### Tuning the mean nearest-neighbour distance of ScSe (rock salt) by biaxial strain in the (111) plane

This section asks which biaxial strain in the (111) plane gives ScSe (rock salt) a mean nearest-neighbour distance of 2.701 Å, within 0.001 Å, and answers it with r2SCAN calculations in GPAW. Calculations can be done at -4.5, -3, -1.5 and 0 % and at no other setting.

The first value, obtained at 0 %, is 2.730 Å. It is known that stretching a crystal usually moves its atoms apart. With the current value too high, the search continues at -1.5 %, which yields 2.719 Å.

By a linear estimate from the last two runs, the target lies at about -4.0 %. The next run is at -4.5 %, the nearest available setting, and gives 2.701 Å. With this value the target of 2.701 Å is met, and no further run is needed.

Every run described above is included in the table below, which keeps the order in which the runs were made.

```
strain (%),mean nearest-neighbour distance (Å)
0,2.730
-1.5,2.719
-4.5,2.701
```